**Setting the mean nearest-neighbour distance of Zn2Cd4Se3S3 (P3m1) through the biaxial strain in the (0001) plane**

Calculations with Stillinger-Weber in LAMMPS 22 Jul 2025 are used to find the biaxial strain in the (0001) plane that brings the mean nearest-neighbour distance of Zn2Cd4Se3S3 (P3m1) to 2.4978 Å, within 0.0010 Å. Calculations are available only at the following settings: -0.75, 0, +0.75 and +1.5 %.

At 0 %, the first run yields 2.4845 Å. Because stretching a crystal usually moves its atoms apart and the value so far is too low, +1.5 % is the setting to try next. It gives 2.4978 Å. The result meets the target of 2.4978 Å within the tolerance, so no further run is needed. The search took two runs.